Calculations with r2SCAN+rVV10 in VASP were performed for one candidate at a time, in order to identify among 10 crystals of space group P3m1 that contain tin one whose density of states near the Fermi level is 0.16 states/eV per atom, within 0.01 states/eV per atom. Relaxation of the crystal structures had been carried out with PBE before these calculations. Known values of mean atomic mass for the candidates are given in the table.

| candidate | mean atomic mass (u) |
|---|---|
| CuAuSnBi | 147.05 |
| Si3Ge4Sn | 61.69 |
| In2Au3SnBi3 | 174.02 |
| Si2Ge2SnC | 55.36 |
| In2Ag3Au3Sn | 140.32 |
| CoCuSnBi | 112.54 |
| SiGe4Sn3 | 84.34 |
| CuAgSnBi | 124.78 |
| CdAg2Sn | 111.72 |
| Si5Sn3 | 62.07 |

For crystals of space group P3m1 that contain tin, earlier results indicate that the density of states near the Fermi level is mostly higher where the mean atomic mass is higher. This was taken into account when the candidates were chosen. The first candidate is CuAuSnBi, whose density of states near the Fermi level was calculated as 0.43 states/eV per atom. As the value exceeded the target, SiGe4Sn3, whose mean atomic mass is lower at 84.34 u, was calculated next and gave 0.16 states/eV per atom. This crystal was therefore identified as the one sought, after two runs.